From a set of 16 crystals that contain yttrium, a crystal with a volume per atom of 9.88 Å³ is sought, with a tolerance of 0.60 Å³. The volume per atom is computed for one candidate at a time using PET-OMAD-S in UPET.

Each candidate is listed below together with its mean atomic mass, which is already known.

```
candidate   structure  mean atomic mass (u)
Y5Pb3        P6_3/mcm                 133.3
YSc3Ni4Bi4      P-43m                 107.9
YAl3Ni           Pnma                  45.7
YSc2GaN4         C2/m                  38.1
YB6             Pm-3m                  22.0
YCuO2            R-3m                  46.1
Y2Sc3In3N8       Cmm2                  48.1
YCuAs2         P4/nmm                  75.6
Y2Sc3N5          Immm                  38.3
YTaO4            Pmma                  55.6
YScAg2         P4/mmm                  87.4
Y3ZnTl2         P-3m1                 123.5
LuYOs4Si4        Cmmm                 113.7
Y4Sb3P          Pm-3m                  94.0
YAl2Ga3N6        P3m1                  36.3
Y3ScS4          Pm-3m                  55.0
```

The selection of candidates is guided by earlier results for crystals that contain yttrium, in which a higher mean atomic mass mostly goes with a larger volume per atom.

The search begins with YTaO4. Its volume per atom is calculated to be 21.96 Å³. This is too high, so a crystal with a lower mean atomic mass is chosen next: YAl2Ga3N6, with a mean atomic mass of 36.3 u. It gives 12.05 Å³. The target has been exceeded, which calls for a lower mean atomic mass. The next candidate is YB6, with 22.0 u, and the result is 9.67 Å³. With this result the search is complete after three runs. The crystal matches 9.88 Å³ within the tolerance.